This section describes a search among 13 crystals that contain tellurium for one whose maximum atomic spin moment equals 1.533 μB, within 0.100 μB. Each candidate is calculated individually with PBEsol in VASP. Earlier calculations provide the volume per atom for every candidate, as summarised in the following table.

```
candidate           volume per atom (Å³)
MnZnTe2 (Pmmm)                      22.6
NaLiMn3Te4 (Cm)                     27.7
CrNiTe2 (P-3m1)                     18.9
Fe4TeSe3 (Pmm2)                     15.4
Sr2NiTeO6 (I4/m)                    12.3
Mn2TeSe (R-3m)                      20.4
MgFeTe2 (P-4m2)                     30.1
FeAg2GeTe4 (I-42m)                  23.7
CrFeTe2 (Pmmn)                      19.2
LaCrTeO6 (P-31c)                    13.3
VTeO4 (P2_1/c)                      12.3
Eu4Te2SeS (P4/mmm)                  28.9
Fe2TeSe (Pmmn)                      16.0
```

For crystals that contain tellurium, previous results indicate that the maximum atomic spin moment is mostly larger where the volume per atom is larger. The next candidate is chosen on this basis. For Mn2TeSe, the first crystal considered, the calculation gives 3.991 μB. Being above the target, this result points to a crystal with a smaller volume per atom. Sr2NiTeO6, whose volume per atom is 12.3 Å³, gives 1.539 μB. This is the crystal that was sought, and the search concludes here.